Finding the biaxial strain in the (10-10) plane that sets the mean nearest-neighbour distance of Si3Sn (P-3m1)

Goal: the biaxial strain in the (10-10) plane where Si3Sn (P-3m1)'s mean nearest-neighbour distance comes to 2.4262 Å, within 0.0008 Å. Calculations are done with GFN1-xTB in tblite. Runs are possible only at -1.5, -1, -0.5 and 0 %.

The first run is at 0 %. It gives 2.4367 Å. The value so far is too high. We know that stretching a crystal usually moves its atoms apart. So the next setting is -1 %. It gives 2.4263 Å. This is within the tolerance of the target value. We stop here after two runs.